We seek the pressure that brings the lattice parameter a of Hf3Pt (P6_3/mmc) to 5.88 Å. The tolerance is 0.01 Å. Calculations use PBEsol in GPAW. Calculations are available only at 0, 2.5, 5 and 10 GPa.

A first run at 2.5 GPa yields 5.90 Å. Because pressure usually shortens the lattice parameters, a result that is too high points to 5 GPa. That setting gives 5.88 Å. This value is close enough to 5.88 Å. The search is complete after two runs.